Locating the strain along [0001] under uniaxial stress at which MgGeN2 (P3m1) reaches a set volume per atom

The question for MgGeN2 (P3m1) is which strain along [0001] under uniaxial stress gives a volume per atom of 11.92 Å³ within 0.02 Å³. Runs with LDA in CP2K 2026.2 settle it. The setting can take the values -1.5, 0, +1.5 and +3 %, and runs at intermediate settings are not possible.

Starting from 0 %, the calculation returns 11.69 Å³. Setting +1.5 % is tried next and gives 11.80 Å³. The choice follows from the last result being too low, since stretching a crystal usually gives it more volume. From the last two runs, a linear estimate gives +3.1 %. At +3 %, the closest available setting, the result is 11.93 Å³. That meets the target of 11.92 Å³ within the tolerance. The search ends after three runs.